Biaxial strain in the (110) plane needed for a given strain normal to the plane in InSb (zinc blende)

The strain normal to the plane of InSb (zinc blende) is to be brought to 1.13 %, within 0.10 %, by varying the biaxial strain in the (110) plane. Each run is an r2SCAN calculation in VASP. Runs are possible only at the following settings: -1.6, -0.8, +0.8 and +1.6 %.

A first run at -0.8 % yields 0.52 %.

-1.6 % is chosen next, because the value is too low and a crystal that is stretched in a plane usually gets thinner across it. It gives 1.11 %.

This matches the target of 1.13 % within the tolerance, so the search ends after two runs.